## Screening crystals of space group P-31m by mean nearest-neighbour distance

The task is to find which of 10 crystals of space group P-31m has a mean nearest-neighbour distance of 2.12 Å, within 0.01 Å. The mean nearest-neighbour distance is calculated for one candidate at a time with PBE in the unnamed plane-wave code.

Each candidate's mean atomic mass is known in advance. The values are:

```
candidate  mean atomic mass (u)
CaSb2O6                      42
Hg2SnF6                      70
Cu2SnF6                      40
ZrW5N6                       91
PbSb2O6                      61
Li2VF6                       20
TiW5N6                       88
HfW5N6                       98
HfNb5N6                      61
HfMo5N6                      62
```

The search is guided by a trend seen in earlier results for crystals of space group P-31m. Those with a higher mean atomic mass mostly also have a larger mean nearest-neighbour distance.

The first candidate is HfNb5N6, and its mean nearest-neighbour distance comes out as 2.25 Å.

That is too high, so the next candidate has a lower mean atomic mass: Cu2SnF6, with 40 u. It gives 2.12 Å.

Since this matches 2.12 Å within the tolerance, the search ends with this crystal.